This search covers 11 crystals of two elements. We seek a density of 8.3 g/cm³ within 0.4 g/cm³. Each candidate is calculated in turn with PBEsol in the unnamed code. The table lists the mean atomic mass of each candidate, which is already known.

```
candidate           mean atomic mass (u)
Al2Cu (I4/mmm)                      39.2
Cu3Pd (Cu3Au type)                  74.3
Mo3Ir (Pm-3n)                      120.0
GaO (R-3m)                          42.9
WS2 (I-4m2)                         82.7
WN (P-6m2)                          98.9
YAl3 (R-3m)                         42.5
MgTe (wurtzite)                     76.0
V2N (P-31m)                         38.6
InSe (P-6m2)                        96.9
WO3 (Pbcm)                          58.0
```

The choice follows a trend from earlier results for crystals of two elements: where the mean atomic mass is higher, the density is mostly higher.

We start with MgTe. It gives 3.8 g/cm³. Below the target, the search moves to a higher mean atomic mass and takes WN (98.9 u). This gives 16.3 g/cm³. A straight line through the last two results puts the target at a mean atomic mass of about 84.2 u. Of the remaining candidates, WS2 comes nearest, at 82.7 u. It gives 8.5 g/cm³. This crystal is the one sought, and the search stops.